Goal: among 12 crystals that contain niobium, find one whose formation energy is −1.178 eV/atom within 0.100 eV/atom. Calculations use PBEsol in Quantum ESPRESSO 7.5, one crystal at a time.

The mean atomic mass of each candidate is already known:

```
candidate          mean atomic mass (u)
Nb3Al2Mo3 (R32)                      78
Nb3V2N5 (I4/mmm)                     45
Sc2NbO5 (Cmc2_1)                     33
HfNb2CN2 (Immm)                      67
NbGaO4 (I-4m2)                       38
LaNbSi2O8 (I-4m2)                    35
NbP2 (P6/mmm)                        52
Ti5NbN6 (C2/m)                       35
Ta2Nb2VN5 (P-6m2)                    67
NbNiPt (Imm2)                       116
TiNbSe4 (R-3m)                       76
TiNbSi2 (Cmmm)                       49
```

For crystals that contain niobium, those with a higher mean atomic mass mostly have a higher formation energy. We use this to choose the next candidate.

1. We calculate NbP2 first and get −0.023 eV/atom.
2. Above target. LaNbSi2O8 has a lower mean atomic mass, 35 u, and gives −2.878 eV/atom.
3. From the last two results, a straight line gives about 45 u for the mean atomic mass. We take Nb3V2N5 (45 u) and get −1.169 eV/atom.

This is the crystal we wanted. We stop here.